The aim was to find the biaxial strain in the (11-20) plane at which the volume per atom of NbCrAlC (P-6m2) reached 12.759 Å³, within 0.020 Å³. Calculations with PET-OMAD-S in UPET were used. Runs were possible only at 0, +0.8, +1.6 and +2.4 %.

A first calculation at +1.6 % returned 12.894 Å³. It is known that stretching a crystal usually gives it more volume. Because the current value was too high, +0.8 % was chosen next. It gave 12.759 Å³. Target met at +0.8 %, with 12.759 Å³, after two runs.